Finding the biaxial strain in its plane that gives ZnPbTe2 (single layer) a desired minimum direct gap

We next determine the biaxial strain in its plane that gives ZnPbTe2 (single layer) a minimum direct gap of 1.80 eV, within 0.02 eV, through a series of GLLB-SC calculations in GPAW. All structures were taken from an earlier relaxation with PBE. Runs are available at -0.5, 0, +0.5 and +1 % and at no other settings.

Our first calculation was done at -0.5 %. It yields 2.22 eV. Because the first run was already at a limit of the range and came out too high, the remaining choices all fall on one side. 0 % was next in line and produced 2.09 eV. Following a straight line through the two most recent runs, we expect the target around +1.12 %. At +1 %, the nearest available setting, we obtain 1.81 eV. This is within the tolerance of the target value, so the search ends here after three runs.